Calculations with G0W0+BSE in VASP, made for one candidate at a time, are used to identify which of 9 crystals that contain hafnium has an exciton binding energy of 1.24 eV, within 0.01 eV. The geometries come from an earlier relaxation with r2SCAN. Values of the refractive index at 589 nm with excitons, taken from earlier calculations, are shown for every candidate in the table.

```
candidate,structure,"refractive index at 589 nm, with excitons"
Hf2CN4,P-3m1,2.537
SrHfO3,I4/mcm,1.983
Ca3ZrHfO7,I4mm,1.970
HfZnO3,R-3,2.102
BaCaHf2O6,P4/mmm,2.037
HfSiO4,F-43m,1.583
Ba2HfTiO6,P4mm,2.179
ZrHf2TiO8,C2/m,2.175
HfSnS4,I-4,2.378
```

Among crystals that contain hafnium, a higher refractive index at 589 nm with excitons has mostly gone with a smaller exciton binding energy in earlier results. The choice of candidate follows this.

The first candidate is Ca3ZrHfO7, with a calculated exciton binding energy of 0.55 eV. This is too low, so a crystal with a lower refractive index at 589 nm with excitons comes next: HfSiO4, whose refractive index at 589 nm with excitons is 1.583. It gives 1.24 eV. Since its value falls within the tolerance, this crystal is the one sought.